The task was to determine the strain along [0001] under uniaxial stress that brings the transverse strain of LiInO2 (R-3m) to 0.203 % within 0.020 %. I used PBEsol in VASP for this. Runs are possible only at the following settings: -1.5, -0.75, +0.75 and +1.5 %.

A first run at -0.75 % gave a value of 0.101 %. With the result too low, I relied on the fact that a crystal that is stretched in one direction usually shrinks across it. That points towards -1.5 %, which gave 0.208 %. With this result the target is met within the tolerance, after two runs. Interpolating between the runs, exactly 0.203 % would be reached at about -1.465 %.